Problem: for Si3Ge4Sn (Amm2), which biaxial strain in the (010) plane brings the mean nearest-neighbour distance to 2.460 Å within 0.001 Å? Each trial is a GFN1-xTB calculation in tblite. The available settings are limited to -2.4, -1.2, 0, +1.2 and +2.4 %.

We begin at 0 % and obtain 2.470 Å. So far the result is too high, and stretching a crystal usually moves its atoms apart. This points to -2.4 %, which gives 2.451 Å.

A straight line through the last two runs reaches the target at about -1.3 %. The nearest available setting is -1.2 %, which gives 2.460 Å. This lies within the tolerance, so the search ends after three runs.